Search among crystals that contain nitrogen for a target band gap

I looked for a crystal among 10 crystals that contain nitrogen with a band gap of 1.71 eV, within 0.20 eV, calculating the band gap for one candidate at a time with HSE06 in VASP. Prior to these calculations, the crystal structures were relaxed with r2SCAN.

I used the already known mean atomic masses of the candidates, collected in the following table.

```json
[
  {"candidate": "InB2PN2 (P3m1)", "mean atomic mass (u)": 32.6},
  {"candidate": "ScAlN2 (P3m1)", "mean atomic mass (u)": 25.0},
  {"candidate": "Ba3AgN (P6_3/mmc)", "mean atomic mass (u)": 106.8},
  {"candidate": "Na3Ga2Tl3N6 (P-6)", "mean atomic mass (u)": 64.7},
  {"candidate": "Ga3AlN4 (C2/m)", "mean atomic mass (u)": 36.5},
  {"candidate": "AlGaIn2N4 (Cm)", "mean atomic mass (u)": 47.8},
  {"candidate": "Al4P3N (Amm2)", "mean atomic mass (u)": 26.9},
  {"candidate": "AlB3N4 (P-43m)", "mean atomic mass (u)": 14.4},
  {"candidate": "In6AsP2N3 (P3m1)", "mean atomic mass (u)": 72.3},
  {"candidate": "AlGa2N3 (Imm2)", "mean atomic mass (u)": 34.7}
]
```

Among crystals that contain nitrogen, a higher mean atomic mass has mostly gone with a smaller band gap in earlier results, and I chose candidates accordingly.

For the first candidate, Ga3AlN4, the calculation gives 2.64 eV.

Because this is too high, I picked AlGaIn2N4 next, with a higher mean atomic mass (47.8 u). The calculation yields 1.83 eV.

The search therefore ends here, with this crystal as the one sought.